At what share of Se replaced by Te does GaAg2BSe4 (I-4) reach a mean nearest-neighbour distance of 2.26 Å, within 0.01 Å? Calculations with PBEsol+D3 in SIESTA can answer that, as follows. The set of settings is fixed at 0, 25, 50, 75 and 100 %, and runs outside that set are not possible.

Starting at 25 %, the calculation gives 2.28 Å.

The value is above the target. With only one point the direction is unknown, so I tried 50 % next, which gives 2.32 Å.

Since the value moved away from the target, the next run is at 0 %, in the opposite direction. It gives 2.25 Å.

That falls within the tolerance around the target, which ends the search.